# The electron affinity of films that contain selenium and the search for a match

We want a crystal with an electron affinity of 3.779 eV, to within 0.030 eV, from a list of 8 films that contain selenium. The calculations, with PBEsol+D3(BJ) in VASP 6.6.1, go one candidate at a time. The atomic positions and cell shapes come from an earlier relaxation with PBE, a different method from the one used for the values themselves. Previous calculations have established the band gap of every candidate. These values are collected in the following table.

\begin{tabular}{lrrr}
\hline
candidate & crystal structure & film & band gap (eV) \\
\hline
Hg5Te3Se2(11-20) & R3m & 9.2 Å & 0.628 \\
Zn2SeS(10-10) & P6\_3mc & 10.3 Å & 1.517 \\
MgZnSe2(11-20) & P3m1 & 8.3 Å & 2.292 \\
MgHg2Te2Se(100) & I-4m2 & 4.6 Å & 1.219 \\
Ga2SeS2(100) & Imm2 & 5.6 Å & 1.659 \\
Ca2TeSe(11-20) & R-3m & 8.7 Å & 1.807 \\
Mg6Te2SeS3(10-10) & P31m & 12.8 Å & 2.455 \\
Cd2SeS(11-20) & P3m1 & 4.3 Å & 2.232 \\
\hline
\end{tabular}

Earlier results for films that contain selenium show that those with a larger band gap mostly have a smaller electron affinity. This trend guides the choice among the candidates.

Starting with Cd2SeS(11-20), we find an electron affinity of 3.829 eV. To bring the value down toward the target, we take MgZnSe2(11-20), with a larger band gap of 2.292 eV. Its result is 3.775 eV. That result lies within the tolerance, which makes this crystal the one being sought. The search ends after two runs.